Using MACE-MPA-0 in MACE, I search for the biaxial strain in the (001) plane that gives Si3Ge3N8 (Pm) a mean nearest-neighbour distance of 1.774 Å, with a tolerance of 0.001 Å. Runs are possible at -1.5, -0.75, 0, +0.75 and +1.5 %, and at no settings outside this list.

My first run is at 0 % and gives 1.778 Å. At this point the result was too high. It is known that stretching a crystal usually moves its atoms apart, so the next run used −1.5 % and gave 1.769 Å.

A straight line through the last two runs reaches the target at about −0.67 %. The nearest available setting is −0.75 %, which gives 1.774 Å. With that, the target is met and no further runs are needed.